This search covers 11 crystals of space group P6/mmm. It looks for a volume per atom of 9.68 Å³, within 0.80 Å³. Each run is a PBE calculation in VASP 6.6.1 for a single candidate.

For each candidate, the mean atomic mass is already known. It is given below.

\begin{tabular}{lr}
\hline
candidate & mean atomic mass (u) \\
\hline
TiRu2 & 83.34 \\
LaH & 69.96 \\
Fe4Si & 50.29 \\
AlCu6 & 58.32 \\
Ba2Ir & 155.63 \\
MgIr2H2 & 82.15 \\
LiMgB4 & 12.41 \\
CrO2 & 28.00 \\
Te2O & 90.40 \\
Si6Ge & 34.45 \\
ZrPdSe4 & 85.59 \\
\hline
\end{tabular}

Among crystals of space group P6/mmm, a higher mean atomic mass mostly goes with a larger volume per atom. Earlier results show this. The search uses it as a guide.

Run 1: Te2O. Result: 21.75 Å³.

The value lies above the target. So the next candidate should have a lower mean atomic mass. CrO2 is chosen, at 28.00 u. Its result is 9.28 Å³.

This crystal is the one sought. The search ends after two runs.